Finding the biaxial strain in the (001) plane that gives CoNi3Si8 (Pmmm) the right volume per atom

At what biaxial strain in the (001) plane does CoNi3Si8 (Pmmm) arrive at a volume per atom of 12.91 Å³, give or take 0.03 Å³? The search below answers this with r2SCAN calculations in the unnamed plane-wave code. Runs are available at -2, -1, 0, +1 and +2 % and at no other settings.

A first calculation at 0 % yields 12.75 Å³. So far the result is too low. Physics offers a guide here: stretching a crystal usually gives it more volume. Following that hint, the next run uses +2 % and yields 13.08 Å³. A linear estimate from the last two runs points to roughly +1.0 %, so the next run uses the nearest available setting, +1 %, and yields 12.91 Å³. That falls inside the tolerance, which brings the search to a close.